Which of these 10 crystals of three elements reaches a formation energy of -2.94 eV/atom, within 0.09 eV/atom? We find out by running PBE in Quantum ESPRESSO on one candidate after another.

We start from known values. Earlier calculations give the following mean nearest-neighbour distances:

```
candidate         mean nearest-neighbour distance (Å)
MnCuTe2 (P-3m1)                                2.8113
La2CoNi (R3m)                                  2.6664
AlGaO3 (Cm)                                    1.8438
LaAgO2 (R-3m)                                  2.1567
Mg4Se3S (Pm-3m)                                2.7214
CrW3N4 (P3m1)                                  1.9446
MgIr3N (Pm-3m)                                 2.2186
TiSiO4 (R3m)                                   1.6791
Mg4CBr4 (I4/mmm)                               2.5906
LiAgF2 (P4/mmm)                                2.3775
```

For crystals of three elements, earlier results suggest a simple rule: a larger mean nearest-neighbour distance mostly means a higher formation energy. We follow it here. The first candidate is CrW3N4, and its formation energy comes out as -0.19 eV/atom. Above the target, so we choose TiSiO4, whose mean nearest-neighbour distance of 1.6791 Å is smaller, and obtain -2.90 eV/atom. Close enough to -2.94 eV/atom. This crystal is the one we were after.